Using PBEsol in GPAW 26.7.0, we look for the biaxial strain in the (001) plane that brings the volume per atom of Ta (bcc) to 17.85 Å³, with a tolerance of 0.01 Å³. The available settings are limited to 0, +0.5, +1 and +1.5 %.

The first calculation is done at 0 %. It comes out at 17.71 Å³. Our current value is too low, and stretching a crystal usually gives it more volume. The search therefore moves to +1 %, which gives 17.85 Å³. The result falls within the tolerance, so the search is finished after two runs.